The question is at which strain along [001] under uniaxial stress the band gap of KLiTe (P4/nmm) reaches 3.18 eV, within 0.01 eV. Calculations with HSE06 in PySCF answer it. The geometries come from an earlier relaxation with PBEsol, a separate method. The available settings are limited to -1, 0, +1 and +2 %.

At 0 %, the first run gives 3.26 eV.

The result is above the target. A single run gives no direction. So a second run follows at +2 %, and it gives 3.18 eV. The result lies within the tolerance. The search took two runs in total.